### A target ionisation energy among films that contain lithium

An ionisation energy of 6.03 eV, within 0.09 eV, is the target for a search among 8 films that contain lithium. Each candidate is calculated in turn with PBE in VASP.

Earlier calculations give the band gap of every candidate, as listed in the following table.

```
candidate      crystal structure                     film  band gap (eV)
LiO(11-20)              P6_3/mmc                    6.3 Å            2.3
Li3Sb(110)                 Fm-3m                   13.9 Å            1.0
CsLiBr2(100)              P4/nmm                   10.5 Å            4.2
Li2Te(111)                     –  11 Å, Li at the surface            2.8
LiAgF2(100)               Pmn2_1                    4.7 Å            1.7
LiPS3(110)                  C2/m                    5.6 Å            2.1
Li2ClF(11-20)               P3m1                   10.7 Å            5.6
LiZnSb(10-10)             P6_3mc                   15.5 Å            0.3
```

Among films that contain lithium, a larger band gap has mostly gone with a higher ionisation energy in earlier results. The choice of candidate is guided by this. The first candidate is LiO(11-20), with a calculated ionisation energy of 4.35 eV. A larger band gap is sought because the last value is too low. The candidate Li2ClF(11-20) (5.6 eV) is taken and gives 7.31 eV. A straight-line estimate through the last two results gives a band gap of about 4.2 eV. The nearest remaining candidate, CsLiBr2(100) at 4.2 eV, yields 6.00 eV. The target is met by CsLiBr2(100), at 6.00 eV, after three runs.